For 9 crystals of space group Fm-3m, the question is which one has a density of states near the Fermi level of 0.74 states/eV per atom, give or take 0.05 states/eV per atom. The density of states near the Fermi level of each candidate is calculated in turn with AM05 in VASP. These calculations start from structures that had already been relaxed with PBEsol.

Below, each candidate is shown with its mean atomic mass, which is available in advance.

| candidate | mean atomic mass (u) |
|---|---|
| Ni7Cu | 59 |
| Ba2NiMoS6 | 62 |
| V2SnPbO6 | 52 |
| Ba2NiMoSe6 | 90 |
| Ni7Au | 76 |
| K3CoF6 | 29 |
| Al2SnPbO6 | 48 |
| Fe2SnPbO6 | 53 |
| Ni7Pd | 65 |

Among crystals of space group Fm-3m, a higher mean atomic mass has mostly gone with a higher density of states near the Fermi level in earlier results, and the search uses this as a guide.

A first calculation for Ni7Pd yields a density of states near the Fermi level of 1.66 states/eV per atom. With the result too high, K3CoF6 follows, having a lower mean atomic mass of 29 u. It gives 0.76 states/eV per atom. Here the search is complete. This is the crystal that matches 0.74 states/eV per atom.